The aim is to find the biaxial strain in the (0001) plane that brings the density of Li2Sn2C3 (R3m) to 4.975 g/cm³, within 0.009 g/cm³. Each run is a PET-OMAD-S calculation in UPET. For reference, the available settings are -0.8, 0, +0.8 and +1.6 %, and no others.

At +1.6 %, the first calculation yields 4.795 g/cm³. It is known that stretching a crystal usually lowers its density. With the current value too low, the next setting to try is +0.8 %, which yields 4.855 g/cm³. A linear estimate based on the two most recent runs points to about -0.80 %. Running at the nearest setting, -0.8 %, gives 4.979 g/cm³. That is close enough to the target of 4.975 g/cm³, and the search stops here.